We want the biaxial strain in the (0001) plane at which AlBN2 (P3m1) has a band gap of 3.737 eV, within 0.040 eV. To find it, runs are made with LDA in VASP 6.6.1. Before these calculations, the structures were relaxed with r2SCAN. Calculations can be run only at the following settings: -3, -1.5, 0, +1.5 and +3 %.

We begin at 0 %, which gives 3.573 eV.

This is below the target. With only one result, the direction is not yet known, so a second run at +1.5 % is needed. It yields 3.744 eV.

The result falls within the tolerance, so no further runs are needed. In all, two runs were made.